A crystal is sought among 12 crystals of space group I-42m whose band gap lies within 0.10 eV of 1.04 eV. The candidates are calculated in turn with HSE06, run in VASP. All calculations used structures previously relaxed with r2SCAN.

The search is guided by the mean atomic mass, which is known for all candidates:

```
candidate	mean atomic mass (u)
LiMg2InS4	37.33
HfSn3O8	55.22
FeCu2SnSe4	77.19
NaCu2SbS4	50.01
Ag2HgGeSe4	100.61
HfSn3Se8	97.20
NaMg2AlTe4	76.12
GaInAg2S4	66.07
TiCdCu2Te4	99.72
Ga2CuAgSe4	78.34
CdCu2GeTe4	102.82
HfSn3S8	65.92
```

For crystals of space group I-42m, earlier results suggest that a higher mean atomic mass usually comes with a smaller band gap, so the choice follows that trend.

For Ga2CuAgSe4, chosen first, the result is 0.83 eV. The value is too low. Moving to a lower mean atomic mass, we calculate NaMg2AlTe4, whose mean atomic mass is 76.12 u, and obtain 3.04 eV. The value is too high. Moving to a higher mean atomic mass, we calculate FeCu2SnSe4, whose mean atomic mass is 77.19 u, and obtain 1.01 eV. The search ends here after three runs: this crystal meets the target.